Question: which biaxial strain in the (11-20) plane gives Sc3Al2N5 (R-3m) a mean nearest-neighbour distance of 2.176 Å, to within 0.002 Å? Runs with VASP at the PBE level settle it. We can run at -1, 0, +1 and +2 % and at no other setting.

The first run, at 0 %, gives 2.164 Å. +2 % is run next, because the value is too low and stretching a crystal usually moves its atoms apart. It gives 2.175 Å. This lies close enough to the target of 2.176 Å, and the search is complete after two runs.